Locating a prescribed minimum direct gap among crystals of 5 elements

A search was undertaken among 8 crystals of 5 elements for a minimum direct gap of 2.531 eV, within 0.100 eV. Candidates are treated individually, with revTPSS in VASP. Before the present calculations, PBEsol had been used to relax the crystal structures.

The mean atomic mass of each candidate is already known and is listed in the following table.

| candidate | structure | mean atomic mass (u) |
|---|---|---|
| CsLiTaNbO6 | R3m | 51.0 |
| BaSrZrSnO6 | F-43m | 53.1 |
| SrTiSnPbO6 | P4mm | 55.7 |
| KBe2BO3F2 | R32 | 17.1 |
| La3Y3TaNbSe14 | P1 | 93.8 |
| SrCaTiSnO6 | P4mm | 39.0 |
| ZnBe3Cd2Te3Se3 | P31m | 78.1 |
| La3Y3TaNbS14 | P1 | 63.9 |

For crystals of 5 elements, a higher mean atomic mass has mostly been accompanied by a smaller minimum direct gap in earlier results. This relation is used to direct the search.

1. The search started from ZnBe3Cd2Te3Se3, for which the calculated minimum direct gap is 1.590 eV.
2. Since the value falls short of the target, the next candidate was chosen with a lower mean atomic mass. This is La3Y3TaNbS14, at 63.9 u, and the result was 1.052 eV.
3. For La3Y3TaNbS14, the rule of thumb did not hold: the result moved away from the target. Evidently more than the mean atomic mass is involved, and the search proceeds. Since the value falls short of the target, the next candidate was chosen with a lower mean atomic mass. This is SrCaTiSnO6, at 39.0 u, and the result was 2.520 eV.

As this agrees with the target of 2.531 eV, the crystal in question is the one sought, found after three runs.